**A search among crystals that contain aluminium for a crystal with a given maximum zone-centre phonon frequency without LO shift**

Which of 15 crystals that contain aluminium has a maximum zone-centre phonon frequency without LO shift of 726 cm⁻¹, within 20 cm⁻¹? We calculate the maximum zone-centre phonon frequency without LO shift one candidate at a time with SevenNet-0 in SevenNet 0.13.0.

The table below gives the known mean atomic mass of each candidate.

\begin{tabular}{lrr}
\hline
candidate & structure & mean atomic mass (u) \\
\hline
AlCoCu & P3m1 & 49.8 \\
La2YAlO6 & R-3 & 49.0 \\
LuAl2GaO6 & R3 & 39.5 \\
MgAl4CuO8 & F-43m & 23.1 \\
YAl4GaN6 & P3m1 & 29.2 \\
ScAlN2 & P4/mmm & 25.0 \\
SrZrAl2O6 & R32 & 32.9 \\
Al2CoCuRu2 & P4/mmm & 63.1 \\
Zr10Al3Sn3 & P-62m & 84.3 \\
TaAlO4 & P-4m2 & 45.3 \\
ZrAl2PbO6 & P4/mmm & 44.8 \\
Al2Ga3InP6 & P3m1 & 47.0 \\
MnAl4CoNi4 & P4mm & 45.7 \\
AlAu2 & I4/mmm & 140.3 \\
La2AlRuO6 & Fm-3m & 50.2 \\
\hline
\end{tabular}

Among crystals that contain aluminium, a higher mean atomic mass has mostly gone with a lower maximum zone-centre phonon frequency without LO shift in earlier results, which helped direct the search.

The search starts with ZrAl2PbO6, for which the maximum zone-centre phonon frequency without LO shift is 852 cm⁻¹.

Since the result lies above the target, we turn to a crystal with a higher mean atomic mass, namely Al2CoCuRu2 (63.1 u), which yields 358 cm⁻¹.

A straight line through the last two results puts the target at a mean atomic mass of about 49.5 u. Of the remaining candidates, AlCoCu comes closest (49.8 u), and it gives 375 cm⁻¹.

The result is below the target, so TaAlO4, with a lower mean atomic mass of 45.3 u, is calculated next and gives 732 cm⁻¹.

The search thus ends with this crystal as the one that was sought.